This page follows a search among 16 crystals that contain molybdenum for a formation energy of −0.4555 eV/atom, within 0.0400 eV/atom. Each candidate gets its own r2SCAN calculation in VASP. The following table gives the mean nearest-neighbour distance of the candidates, taken from earlier calculations.

| candidate | structure | mean nearest-neighbour distance (Å) |
|---|---|---|
| TaWMo | Amm2 | 2.76 |
| IrMo | WC type | 2.74 |
| MgAlMo4 | C2/m | 2.68 |
| WMo2Si5Ge | Cm | 2.59 |
| ZrTi2MoC4 | C2/m | 2.18 |
| TiVMoSi6 | P2 | 2.50 |
| Ga2Mo3 | P4/mbm | 2.52 |
| TaW2MoP4 | Amm2 | 2.47 |
| AlMo | Cmmm | 2.69 |
| CoMoSi4 | R-3m | 2.33 |
| HfTiMoSi6 | P2 | 2.55 |
| NbW4MoC6 | Cm | 2.19 |
| TaW2Mo | Ama2 | 2.63 |
| TaIr2MoSi2 | Pmn2_1 | 2.45 |
| TaNbMo2P4 | Pmm2 | 2.49 |
| Ta3MoO6 | R3 | 2.09 |

Among crystals that contain molybdenum, a larger mean nearest-neighbour distance mostly goes with a higher formation energy, according to earlier results. This guides which candidate we try.

1. First comes TaW2MoP4, with a result of −0.6377 eV/atom.
2. This is too low, so we move to a crystal with a larger mean nearest-neighbour distance: HfTiMoSi6, with 2.55 Å. It gives −0.4621 eV/atom.

This crystal meets the target of −0.4555 eV/atom, so the search ends after two runs.